We determine, with PBEsol calculations in GPAW 26.7.0, the pressure that brings the mean nearest-neighbour distance of GeSnCS (R3m) to 2.160 Å within 0.004 Å. The available settings are limited to 0, 4, 8 and 16 GPa.

A first calculation at 0 GPa gives 2.197 Å. So far the value is too high. The next setting, 4 GPa, is chosen on the side indicated by the fact that pressure usually brings the atoms closer together, and it gives 2.171 Å. The last step went in the right direction but not far enough, so the next run is at 8 GPa. It gives 2.151 Å. The search ends without a match. Settings 4 GPa and 8 GPa are neighbours and bracket 2.160 Å, yet both results fall outside the tolerance. The nearest result is 2.151 Å, from 8 GPa, and a straight line between the two gives the target at roughly 6.2 GPa.